Tuning the formation energy of ZrMn2 (P6_3/mmc) by share of Zr replaced by Hf

For ZrMn2 (P6_3/mmc), the share of Zr replaced by Hf that gives a formation energy of −0.2668 eV/atom, within 0.0040 eV/atom, is sought with PBEsol calculations in Quantum ESPRESSO. Only the settings 0, 25, 50, 75 and 100 % are available for runs.

The first run, at 25 %, gives −0.2492 eV/atom.

The value exceeds the target, and the right direction is not yet clear. At 0 %, the result is −0.2315 eV/atom.

On a straight line through the last two points, the target lies at about 50 %. A run at the nearest setting, 50 %, gives −0.2672 eV/atom.

This is within tolerance of the target, −0.2668 eV/atom, and the search ends after three runs.

Table of runs, in order of execution:

```
share replaced (%)  formation energy (eV/atom)
25                                     −0.2492
0                                      −0.2315
50                                     −0.2672
```